The question here is at which pressure the lattice parameter a of AlCuAg (P3m1) reaches 2.7829 Å, within 0.0030 Å, and we answer it with PBEsol calculations in the unnamed plane-wave code. The calculations can only be carried out at 0, 3, 6 and 9 GPa, so the answer has to come from among these settings.

Starting from 0 GPa, the result is 2.8061 Å.

Our current value is too high. Physics points the way here: pressure usually shortens the lattice parameters. Following that, we moved to 6 GPa and obtained 2.7629 Å.

Drawing a straight line through the last two results puts the target near 3.2 GPa, so we run at 3 GPa, the closest setting available, and get 2.7833 Å.

This lies within the tolerance of the target, so the search ends here, after three runs.